Among 11 films that contain antimony, the goal is an electron affinity of 4.90 eV, within 0.02 eV. Candidates are calculated individually with r2SCAN using VASP.

Here is the band gap for each candidate, taken from earlier calculations:

| candidate | crystal structure | film | band gap (eV) |
|---|---|---|---|
| Ga4Sb3As(010) | Cm | 10.6 Å | 0.8 |
| AlIn4Sb5(010) | Cm | 9.1 Å | 1.1 |
| Al4GaSb5(100) | Imm2 | 8.7 Å | 1.0 |
| Al4Sb3As(11-20) | R3m | 6.4 Å | 0.4 |
| In3Sb2As(010) | Imm2 | 13.5 Å | 0.6 |
| GaIn2Sb2As(11-20) | P3m1 | 4.4 Å | 1.4 |
| Al4SbAs3(010) | Cm | 4.1 Å | 2.1 |
| SrHfSb2(11-20) | R-3m | 4.2 Å | 1.2 |
| AlGa2Sb2As(100) | Imm2 | 8.6 Å | 0.7 |
| InSb(11-20) | wurtzite | 9.4 Å | 1.3 |
| InBSb2(11-20) | P3m1 | 8.1 Å | 0.4 |

In films that contain antimony, the band gap and electron affinity have tended to move in opposite directions in earlier results: a larger band gap mostly means a smaller electron affinity. That guides the search.

I started with AlGa2Sb2As(100), whose electron affinity comes out as 4.14 eV. The value is below the target. A crystal with a smaller band gap is needed, so I took Al4Sb3As(11-20) (band gap of 0.4 eV), and it gives 4.89 eV. This crystal matches the target within tolerance, which ends the search.